The task was to determine at which share of Os replaced by Ru TiOs (CsCl type) has a Young's modulus of 277.63 GPa to within 2.00 GPa. I answered it with PET-OMAD-S runs in UPET. Calculations can be carried out at 0, 33.3, 66.7 and 100 % and at no other setting.

I began with a run at 100 %, which gave 265.02 GPa. Because the first result was too low at the extreme setting, only one side of the range is left to search. I took 33.3 % next and obtained 292.41 GPa. From a straight line through the last two runs I expected the target near 69 %. The run at 66.7 %, the nearest setting, gave 278.35 GPa. The result lies within the tolerance of the target, so no further runs are needed.